**Selection of a crystal from crystals of three elements for a set minimum direct gap**

The question addressed was which of 11 crystals of three elements would have a minimum direct gap of 0.96 eV with a tolerance of 0.07 eV. Calculations with PBE+D3(BJ) in the unnamed plane-wave code were performed on one candidate at a time. Previously calculated values of the formation energy for the candidates were as follows.

| candidate | formation energy (eV/atom) |
|---|---|
| Mo2TeS3 (Pmn2_1) | -0.8128 |
| ZnPbI4 (R-3m) | -0.8170 |
| CaCdI4 (P2/m) | -1.4043 |
| WMo2S6 (Cm) | -1.0000 |
| AgSbCl4 (P3m1) | -0.6472 |
| BeIBr (Ima2) | -0.9843 |
| TaSbF8 (P2/m) | -2.6988 |
| ZnSnF6 (Pm) | -2.2723 |
| Sn3Se5S (Cm) | -0.3954 |
| AlGaTe2 (P3m1) | -0.3045 |
| Mg3Sn5O8 (P4mm) | -1.6788 |

The choice of candidates was guided by earlier results for crystals of three elements, in which the minimum direct gap was mostly smaller where the formation energy was higher. BeIBr was calculated first, and its minimum direct gap was found to be 4.52 eV. The value lay above the target, so the search moved to a higher formation energy. For AlGaTe2, with -0.3045 eV/atom, the calculation gave 1.01 eV. This crystal satisfied the requirement of 0.96 eV, and the search closed after two runs.